The question was at which biaxial strain in the (001) plane the band gap of SiPbO3 (cubic perovskite) would reach 2.622 eV, within 0.007 eV, and we answered it with HSE06 calculations in the unnamed code. Before any of this, the crystal structures had been relaxed with r2SCAN. Only the settings -4.5, -3, -1.5 and 0 % are admissible for the calculations.

Our first try was at 0 %, which came out at 2.770 eV. That first run, at the outermost setting, gave a value that was too high. Nothing lay past it, so we went the other way to -3 %, and the result was 2.690 eV. Joining the last two results with a straight line pointed to about -5.5 % for the target. The run at -4.5 %, the nearest available setting, gave 2.624 eV. That landed within the tolerance, which ended the search.